Finding the biaxial strain in the (001) plane that gives MgF2 (rutile) the wanted minimum direct gap

The target is a minimum direct gap of 11.384 eV for MgF2 (rutile), within 0.009 eV. I varied the biaxial strain in the (001) plane and calculated each setting with G0W0@PBE in VASP 6.6.1. The structures were not relaxed with the method used here. That step was done with PBEsol. The settings available to me are -1, -0.5, 0, +0.5 and +1 %, and nothing in between.

At -1 %, the first result is 11.481 eV. My first run sat at the very end of the available settings. Its value came out too high. So the search can only move in one direction. I ran -0.5 % next. The result is 11.415 eV. The last step helped, but not enough. +0.5 %, further along, gives 11.341 eV. A linear estimate through the last two runs points to about -0.08 %. 0 % is the nearest setting available, and it gives 11.378 eV. That is close enough to the target of 11.384 eV, and I stopped there.